### Screening films with (10-10) faces for a target surface energy

This section follows a search through 10 films with (10-10) faces for a surface energy of 0.964 J/m², with a tolerance of 0.100 J/m², where each candidate was calculated in turn with MACE-MPA-0 in MACE. For each candidate, the mean nearest-neighbour distance is already known from previous calculations and is shown below.

```
candidate       crystal structure    film  mean nearest-neighbour distance (Å)
CoSn(10-10)                P6/mmm  16.6 Å                               2.5552
ZrHf2C3(10-10)              P-3m1  11.3 Å                               2.2282
MoN(10-10)               P6_3/mmc  12.3 Å                               2.1254
Ti(10-10)                  P6/mmm   6.6 Å                               2.5939
MnZnTe2(10-10)              P-3m1  14.2 Å                               2.8184
TiSiC2(10-10)              P6_3mc  11.2 Å                               1.8850
MnCdTe2(10-10)              P-3m1   7.3 Å                               2.8479
PdSb(10-10)             NiAs type  14.3 Å                               2.7377
Zn2Ag(10-10)             P6_3/mmc   8.8 Å                               2.6253
Ti3CN2(10-10)               P-3m1   7.9 Å                               1.9968
```

Earlier results for films with (10-10) faces show that those with a larger mean nearest-neighbour distance mostly have a lower surface energy, and this guided the choice of candidates.

Starting with Ti(10-10), the calculation yields 2.334 J/m².

Since the result lies above the target, the next candidate has a larger mean nearest-neighbour distance. It is MnCdTe2(10-10), at 2.8479 Å, and it gives 0.170 J/m².

From a straight line through the last two results, the target should lie at a mean nearest-neighbour distance of about 2.7547 Å. Among the remaining crystals, PdSb(10-10), at 2.7377 Å, is closest and gives 0.576 J/m².

The two most recent results, joined by a straight line, point to a mean nearest-neighbour distance near 2.6324 Å, and Zn2Ag(10-10), with 2.6253 Å the closest of those left, gives 0.725 J/m².

No untried candidate lies in the range where the search now points. The results so far, read together with the guiding rule, indicate a mean nearest-neighbour distance between 2.5939 Å and 2.6253 Å for the wanted crystal, and every candidate not yet computed lies outside it. The search therefore concludes here, with Zn2Ag(10-10) at 0.725 J/m² as the closest result.